## Target volume per atom among crystals of space group Pm

Among 10 crystals of space group Pm, a crystal with a volume per atom of 14.03 Å³, within 0.50 Å³, is sought. Each candidate is calculated in turn with PBEsol using Quantum ESPRESSO.

For every candidate, the mean atomic mass is known in advance, as listed here.

| candidate | mean atomic mass (u) |
|---|---|
| CdZnS2 | 60.5 |
| LiNbAlSbO6 | 34.5 |
| Al3In5Sb6As2 | 96.0 |
| RbAuH2S2 | 58.1 |
| Ga3InAs3P | 72.5 |
| NbMo3Si3Ge | 67.2 |
| BaPb3S4O12 | 54.0 |
| Fe2CoNiB4 | 34.1 |
| Ti5NiPd2Si8 | 46.0 |
| Ni2Pt2SiGe3 | 94.2 |

Earlier results for crystals of space group Pm show that a higher mean atomic mass mostly comes with a larger volume per atom. This trend guides the choice of candidates.

The calculation for RbAuH2S2, chosen first, gives a volume per atom of 21.20 Å³.

This is above the target, so the next candidate has a lower mean atomic mass: Fe2CoNiB4, with a mean atomic mass of 34.1 u. It gives 7.64 Å³.

Drawing a straight line through the two latest results gives a mean atomic mass of roughly 45.4 u. Among the candidates left, Ti5NiPd2Si8 (46.0 u) is closest and gives 14.11 Å³.

This crystal therefore meets the criterion, and the search stops after three runs.